We searched 10 crystals of three elements for one with an elastic constant C11 of 111 GPa, to within 20 GPa. Candidates were calculated one after the other with PBEsol in VASP 6.6.1. The following table lists the mean nearest-neighbour distance of each candidate, taken from earlier calculations.

```
candidate,structure,mean nearest-neighbour distance (Å)
Zr3Si3N8,R-3m,1.9703
LaTlHg2,Heusler,3.2159
ScAl2N3,P3m1,1.9218
Rb2AgI3,P-3m1,3.3332
Al2CdS4,spinel,2.4328
Al3Sb2As,I-4m2,2.5808
TaNbB2,P4/mmm,2.2838
Mn2NiPt,P4/mmm,2.6005
Na3TaS4,P-43m,2.4817
ZrTiN2,P4/mmm,2.1982
```

Among crystals of three elements, a larger mean nearest-neighbour distance mostly goes with a lower elastic constant C11, according to earlier results. This guides which candidate to try next.

The search begins with ScAl2N3. Its elastic constant C11 is 308 GPa. The value lies above the target. A crystal with a larger mean nearest-neighbour distance is therefore next: Al2CdS4, whose mean nearest-neighbour distance is 2.4328 Å. It gives 111 GPa. With this result, the crystal is identified after two runs.